Search among crystals that contain titanium for a set formation energy

This entry records a search among 10 crystals that contain titanium for one with a formation energy of −2.88 eV/atom, within 0.10 eV/atom. Candidates are calculated one after another with MACE-MPA-0, using MACE. Earlier calculations give the following mean nearest-neighbour distance for the candidates:

| candidate | structure | mean nearest-neighbour distance (Å) |
|---|---|---|
| Ti2Nb | Cmcm | 2.76 |
| TiIn | CsCl type | 2.93 |
| Ba2SrTi3O9 | Cmm2 | 2.09 |
| TiFe3NiPt | Amm2 | 2.59 |
| SrTi2SnO6 | Fm-3m | 2.14 |
| KLaTi2O6 | Pmm2 | 2.08 |
| ZrTiO4 | C2/m | 1.93 |
| Ti3CrN4 | Pm-3m | 2.10 |
| ZrTiNbN3 | Imm2 | 2.18 |
| TiTaO4 | P-4m2 | 1.97 |

For crystals that contain titanium, previous results suggest that the formation energy is mostly higher when the mean nearest-neighbour distance is larger, and the candidates are chosen with this in mind.

Starting with Ti3CrN4, the result is −1.43 eV/atom. The result exceeds the target, so a crystal with a smaller mean nearest-neighbour distance is needed. ZrTiO4, with 1.93 Å, gives −3.35 eV/atom. The last two results, joined by a straight line, reach the target at a mean nearest-neighbour distance of approximately 1.97 Å. The next candidate is therefore TiTaO4 (1.97 Å), giving −2.89 eV/atom. This is the crystal being sought, so the search ends here.